Searching crystals that contain mercury for a target minimum direct gap

This record asks which of 13 crystals that contain mercury has a minimum direct gap of 1.009 eV, to within 0.050 eV. The minimum direct gap is calculated for one candidate at a time with LAK in VASP 6.6.1. Geometry relaxation was done separately with PBEsol, and the resulting structures were used as they stood.

Each candidate's mean atomic mass, known in advance, is as follows.

```
candidate    structure  mean atomic mass (u)
Cd5HgSeS5         P3m1                  83.5
Mg2Cd2HgS5         R3m                  63.4
Mg3HgTe3S         Pmm2                  86.0
Mg3Hg5SeS7        P3m1                  86.2
HgPbSeS           P3m1                 129.7
Cd2Hg3Te4Se       Imm2                 141.6
Mg2Hg3S5          Imm2                  81.1
Zn3CdHg2Se6         Cm                  98.6
CdHg4S5            R3m                 107.5
CdHgS2             R3m                  94.3
Zn3CdHg2Te6         Cm                 122.9
ZnCdHgSe3         Imm2                 102.5
Zn3Hg3SeS5        P3m1                  86.4
```

For crystals that contain mercury, earlier results link a higher mean atomic mass to a smaller minimum direct gap in most cases, so candidates were chosen with this in mind.

1. The first candidate is Cd2Hg3Te4Se, with a minimum direct gap of 0.150 eV.
2. The value is below the target, so ZnCdHgSe3 is chosen for its lower mean atomic mass of 102.5 u. Its result is 0.903 eV.
3. Draw a straight line through the last two results. It reaches the target near a mean atomic mass of 97.0 u. The closest remaining candidate is Zn3CdHg2Se6 (98.6 u), and it gives 0.974 eV.

That matches 1.009 eV closely enough, so the search stops after three runs.